We look for a crystal with a bulk modulus of 57.2 GPa within 3.0 GPa among 12 crystals that contain lanthanum. Each candidate gets its own PBEsol calculation in VASP.

From earlier calculations we already know the mean nearest-neighbour distance of every candidate. The table collects these values.

```
candidate              mean nearest-neighbour distance (Å)
La2Al3Ga3Pd4 (P6/mmm)                                2.703
LaScAl2O6 (Fm-3m)                                    2.003
La3ScP4 (Pm-3m)                                      2.917
La4SeS3 (Pm-3m)                                      2.930
LaAgSb2 (P4/nmm)                                     3.004
La2AsP (P4/mmm)                                      3.022
LaFe2P2 (I4/mmm)                                     2.367
LaY3As4 (Pm-3m)                                      2.924
La3PbTe4 (Pm-3m)                                     3.212
LaYSi2O7 (C2)                                        1.758
Ba2LaTaO6 (Fm-3m)                                    2.241
LaRu2Si2 (I4/mmm)                                    2.546
```

We let earlier results guide the choice: for crystals that contain lanthanum, the bulk modulus is mostly lower where the mean nearest-neighbour distance is larger.

We start with La2Al3Ga3Pd4, which gives 115.2 GPa.

Since the value is too high, we choose La3PbTe4, with a larger mean nearest-neighbour distance of 3.212 Å, and obtain 55.9 GPa.

This meets the target 57.2 GPa, so this crystal is the one we look for. The search ends after two runs.